**Finding the pressure that gives HgBiO2 (P6_3/mmc) a chosen density**

What pressure brings the density of HgBiO2 (P6_3/mmc) to 9.78 g/cm³? We accept anything within 0.04 g/cm³ and find it with PBE calculations in VASP. Keep in mind that runs are possible only at 0, 1.5, 3 and 6 GPa, and at no other setting.

First we try 0 GPa. The result is 9.05 g/cm³.

Here the physics tells us where to go: pressure raises the density. Our value is too low, so we step to 3 GPa and get 9.44 g/cm³.

A straight line through the two most recent points crosses the target at about 5.6 GPa. Running at the nearest setting, 6 GPa, gives 9.80 g/cm³.

This one is on target: 6 GPa gives 9.80 g/cm³. In all, we needed three runs.

Laid out in order, the runs look like this.

```
pressure (GPa)  density (g/cm³)
0                          9.05
3                          9.44
6                          9.80
```